### Finding the biaxial strain in the (0001) plane that gives Cd2SeS (R3m) a target band gap

The aim is to find the biaxial strain in the (0001) plane that brings the band gap of Cd2SeS (R3m) to 0.578 eV, within 0.005 eV. Each run is a PBEsol calculation in GPAW 26.7.0. For reference, the available settings are -3, -2, -1 and 0 %, and no others.

The first run, at 0 %, gives 0.601 eV.

A value above the target at the outermost setting leaves settings on one side only. The next, -2 %, yields 0.549 eV.

From the last two runs, a linear estimate gives roughly -0.9 %. The next run is at -1 %, the nearest available setting, with a result of 0.581 eV.

This falls within the tolerance, so the search is complete.